Question: at which strain along [110] under uniaxial stress does the volume per atom of Zr2Nb2N3 (I4/mmm) reach 12.945 Å³, within 0.010 Å³? Calculations with PBE in VASP are used to find out. The available settings are 0, +1.2, +2.4 and +3.6 %, and no others can be run.

Starting at +3.6 %, the calculation gives 13.087 Å³. So far the value is too high. Known from physics: stretching a crystal usually gives it more volume. Next run uses +2.4 % and gives 13.017 Å³. The last two runs, joined by a straight line, put the target near +1.2 %. Next is +1.2 %, the nearest available, with 12.951 Å³. This meets the target of 12.945 Å³. Search ends.